## Selection from crystals of space group R-3m by maximum zone-centre phonon frequency without LO shift

Among 8 crystals of space group R-3m, a crystal with a maximum zone-centre phonon frequency without LO shift of 220 cm⁻¹, within 5 cm⁻¹, is sought. Each candidate is calculated in turn with EAM using LAMMPS. The mean nearest-neighbour distance of each candidate is known from earlier calculations and is listed below.

| candidate | mean nearest-neighbour distance (Å) |
|---|---|
| AuPt | 2.862 |
| AgPt | 2.745 |
| Cu3Pb | 2.604 |
| Ta7Cu6 | 2.596 |
| Ag4Au | 2.874 |
| Ta2W4Mo | 2.732 |
| CoCu | 2.523 |
| CuPt | 2.617 |

The choice of candidates follows a trend seen in earlier results for crystals of space group R-3m, where a larger mean nearest-neighbour distance mostly goes with a lower maximum zone-centre phonon frequency without LO shift.

Candidate 1 is Ag4Au, and the result is 164 cm⁻¹.

This is below the target, so the next candidate has a smaller mean nearest-neighbour distance: AgPt, with a mean nearest-neighbour distance of 2.745 Å. It gives 186 cm⁻¹.

A straight line through the last two results puts the target at a mean nearest-neighbour distance of about 2.546 Å. Of the remaining candidates, CoCu comes nearest (2.523 Å) and gives 300 cm⁻¹.

The result is too high. The next candidate, Ta2W4Mo, has a larger mean nearest-neighbour distance (2.732 Å) and gives 218 cm⁻¹.

This lies inside the tolerance, which identifies this crystal as the one sought.